This search targets an energy above the undeformed crystal of 4.6 meV/atom (within 0.6 meV/atom) for WS2 (P6_3/mmc), varying the uniaxial strain along x. All runs use PBEsol in the unnamed plane-wave code. Runs can be performed at +0.6, +1.8, +2.4 and +3 %, but not at any intermediate setting.

Our first run is at +2.4 % and gives 7.7 meV/atom. So far the value is too high. We know that the energy rises as the crystal is deformed further, so the search continues with +0.6 % and obtains 0.5 meV/atom. The target lies between the results at +0.6 % and +2.4 %, so we try +1.8 % in between, which gives 4.4 meV/atom. This is within the tolerance, so the search ends here after three runs.